**Screening films that contain cadmium for a target ionisation energy**

Which of 9 films that contain cadmium has an ionisation energy of 8.25 eV, within 0.03 eV? I calculate the ionisation energy candidate by candidate with PBE in VASP. Earlier calculations give the following mean nearest-neighbour distance for the candidates.

| candidate | crystal structure | film | mean nearest-neighbour distance (Å) |
|---|---|---|---|
| Cd2TeSe(11-20) | P3m1 | 4.5 Å | 2.655 |
| Zn4CdSe4S(100) | Imm2 | 6.1 Å | 2.410 |
| CdS(10-10) | wurtzite | 7.3 Å | 2.487 |
| CdF2(111) | fluorite | 12.7 Å | 2.379 |
| CdHgTeSe(11-20) | R3m | 6.8 Å | 2.703 |
| BaCdSbF(100) | P4/nmm | 4.6 Å | 2.688 |
| ZnCdSeS(11-20) | P3m1 | 6.1 Å | 2.410 |
| Zn2CdO3(010) | Imm2 | 15.3 Å | 2.006 |
| Cd2TeS(11-20) | R3m | 6.7 Å | 2.596 |

In earlier results for films that contain cadmium, the ones with a larger mean nearest-neighbour distance have mostly shown a lower ionisation energy. This guides which candidate I try next.

My first calculation is for Cd2TeS(11-20). It gives 5.54 eV. The value is below the target. I move to CdF2(111), whose mean nearest-neighbour distance is smaller (2.379 Å), and obtain 8.27 eV. At 8.27 eV, CdF2(111) meets the target of 8.25 eV. I needed two runs.